At what pressure does the band gap of BaClF (P4/nmm) reach 4.95 eV, to within 0.01 eV? We answer this with calculations using LDA in GPAW. The choice is restricted to 0, 1.5, 3 and 6 GPa, since these are the only settings at which a run can be made.

We begin at 1.5 GPa and obtain 5.01 eV. The value is too high, but from one run we cannot tell the direction. So we try 6 GPa, which gives 4.85 eV. A straight line through the last two runs reaches the target at about 3.2 GPa. The nearest setting available is 3 GPa, which gives 4.96 eV. We have our answer: 3 GPa, giving 4.96 eV. It took three runs to get there.